## A target minimum direct gap among crystals that contain gallium

We search 12 crystals that contain gallium for a minimum direct gap of 1.923 eV, within 0.090 eV. Candidates are calculated one by one with r2SCAN+D3(BJ) in VASP 6.6.1. The structures were relaxed beforehand with PBE.

The mean atomic mass of every candidate is known in advance. It is listed below.

| candidate | structure | mean atomic mass (u) |
|---|---|---|
| Al3GaSb3As | R3m | 73.9 |
| AlGaIn2N4 | P3m1 | 47.8 |
| GaInS3 | Cm | 56.1 |
| AlGa3InN5 | Imm2 | 42.1 |
| AlGaIn2O6 | R3 | 42.2 |
| GaCuO2 | P6_3/mmc | 41.3 |
| Al4GaP5 | I-4 | 33.3 |
| AlGaIn2P4 | P3m1 | 56.3 |
| GaIn3O6 | R3 | 51.0 |
| AlGaIn2As4 | P3m1 | 78.3 |
| Al2Ga3SbN6 | Cm | 39.1 |
| Al3Ga5N8 | Cm | 33.9 |

Earlier results on crystals that contain gallium show mean atomic mass and minimum direct gap moving in opposite directions in most cases. So a higher mean atomic mass points to a smaller minimum direct gap. We start with AlGaIn2As4, which gives 0.184 eV. This lies below the target. We move to a lower mean atomic mass and pick GaIn3O6 (51.0 u). It gives 1.898 eV. So this crystal is the one. The search took two runs.